Which pressure brings the density of H5C9SClO (P-1) to 2.18 g/cm³, give or take 0.02 g/cm³? The calculations below, done with PET-OMAD-S+D3(BJ) in UPET 0.3.1, settle it. The available runs are at 0, 1.5, 3 and 4.5 GPa, and computing at any other setting was not possible.

Starting at 0 GPa, the result is 1.81 g/cm³. The value so far is too low. Since pressure raises the density, the next setting to try is 1.5 GPa, which gave 1.99 g/cm³. From a linear estimate through the last two runs, the target should be near 3.1 GPa. The closest available setting, 3 GPa, gives 2.09 g/cm³. Linearly, the last two runs point to about 4.4 GPa. I used 4.5 GPa, the nearest setting, and got 2.18 g/cm³. That is within tolerance of the target, so the search stops here.